Goal: find the strain along [0001] under uniaxial stress at which the uniaxial stress of AlGa5N6 (R3) reaches -3.61 GPa, within 0.30 GPa. Calculations with PBEsol in VASP answer this. Runs are possible only at -1, -0.5, +0.5 and +1 %.

A first calculation at -0.5 % yields -1.74 GPa. Current result too high, and more stretching needs more tensile stress, so the search moves to -1 %. Result: -3.47 GPa. Close enough to -3.61 GPa, and the search stops here.